**A beginner's guide to choosing among crystals of space group Cmmm by density**

Which of 15 crystals of space group Cmmm has a density of 8.7 g/cm³, within 0.4 g/cm³? We calculate the density with WC in SIESTA, one candidate at a time. Here is the mean atomic mass of each candidate, known before the search begins.

<table>
<tr><th>candidate</th><th>mean atomic mass (u)</th></tr>
<tr><td>Hf2VWO8</td><td>59.98</td></tr>
<tr><td>Ta3Nb</td><td>158.94</td></tr>
<tr><td>InTl2Cl3</td><td>104.99</td></tr>
<tr><td>La3TiBi2O9</td><td>68.44</td></tr>
<tr><td>Ag2AuSn3</td><td>128.14</td></tr>
<tr><td>Ta5CrC6</td><td>85.73</td></tr>
<tr><td>TiNb7N8</td><td>50.64</td></tr>
<tr><td>Al3In</td><td>48.94</td></tr>
<tr><td>Ti3VO8</td><td>26.88</td></tr>
<tr><td>VRu2WO8</td><td>47.08</td></tr>
<tr><td>Ta5WC6</td><td>96.72</td></tr>
<tr><td>NbSeO</td><td>62.63</td></tr>
<tr><td>HfNb2Pb3O9</td><td>75.33</td></tr>
<tr><td>HfTi3O8</td><td>37.51</td></tr>
<tr><td>Ta5MoC6</td><td>89.40</td></tr>
</table>

When we look at earlier results for crystals of space group Cmmm, a higher mean atomic mass tends to go with a higher density. That gives us a sensible way to choose. The first candidate is Ta5MoC6, and its density comes out as 13.6 g/cm³. The result is above the target. Following the rule of thumb, we move to a lower mean atomic mass and choose VRu2WO8 (47.08 u), which gives 7.5 g/cm³. If the mean atomic mass and the result were linked by a straight line, the target would sit at about 55.41 u. We choose Hf2VWO8, whose mean atomic mass of 59.98 u is closest, and get 8.5 g/cm³. This crystal matches the target closely enough, and the search is complete.